We searched 16 crystals of space group R3m for one with a minimum optical phonon frequency of 73.70 cm⁻¹, within 5.00 cm⁻¹, computing the minimum optical phonon frequency of each candidate in turn with LDA in SIESTA 5.4.2.

Earlier calculations give the bulk modulus of each candidate, listed below.

| candidate | bulk modulus (GPa) |
|---|---|
| ZnSiN2 | 200 |
| Ga4TeSe2S | 35 |
| ReSeS | 59 |
| TaNb3S8 | 63 |
| AlBAsN | 156 |
| Al2SeS | 36 |
| CaSiGe | 64 |
| Zn2AsBr | 44 |
| MoS2 | 67 |
| Zr2BrN2Cl | 60 |
| MgPbTeSe | 56 |
| MgPbSeS | 66 |
| Ga2TeSe | 33 |
| InSe | 37 |
| VGe2Sb | 72 |
| Zn2AsI | 40 |

Earlier results for crystals of space group R3m show that those with a higher bulk modulus mostly have a higher minimum optical phonon frequency, which guides the choice among these candidates. The first candidate is MgPbSeS, whose minimum optical phonon frequency comes out as 81.19 cm⁻¹. Too high, so a lower bulk modulus was needed next. Zr2BrN2Cl, with a bulk modulus of 60 GPa, yields 100.13 cm⁻¹. The outcome for Zr2BrN2Cl runs against the rule of thumb, showing that the bulk modulus does not account for everything. The search continued. Since the result is too high, we chose Zn2AsBr, whose bulk modulus is lower at 44 GPa, and obtained 32.15 cm⁻¹. Joining the last two results by a straight line suggests a bulk modulus of roughly 54 GPa. The closest remaining candidate is MgPbTeSe, at 56 GPa, which yields 69.59 cm⁻¹. The target, 73.70 cm⁻¹, is thus matched within the tolerance, and the search ends with this crystal after four runs.